# Finding a crystal with a target maximum zone-centre phonon frequency without LO shift among crystals of space group Fd-3m

I ask which of 14 crystals of space group Fd-3m has a maximum zone-centre phonon frequency without LO shift of 321.52 cm⁻¹, within 30.00 cm⁻¹, and calculate the maximum zone-centre phonon frequency without LO shift one candidate at a time with r2SCAN in the unnamed code. The following table lists the mean atomic mass of all candidates, which is known beforehand.

```
candidate  mean atomic mass (u)
Sn3N4                        59
KTe2O6                       43
Ga3Te4                      103
In3Te4                      122
La2Ti2O7                     44
Si3N4                        20
Co3S4                        44
LiGa                         38
Al3Te4                       84
V2C                          38
Ge3N4                        39
Zr3N4                        47
HfS2                         81
LiReO4                       43
```

In earlier results for crystals of space group Fd-3m, candidates with a higher mean atomic mass mostly showed a lower maximum zone-centre phonon frequency without LO shift. I choose the next candidate accordingly. Ga3Te4 is calculated first and gives 181.74 cm⁻¹. The result falls short of the target. I therefore choose Al3Te4, whose mean atomic mass is lower at 84 u, and obtain 310.06 cm⁻¹. This crystal matches the target of 321.52 cm⁻¹ within the tolerance, so it is the one I was looking for. The search took two runs.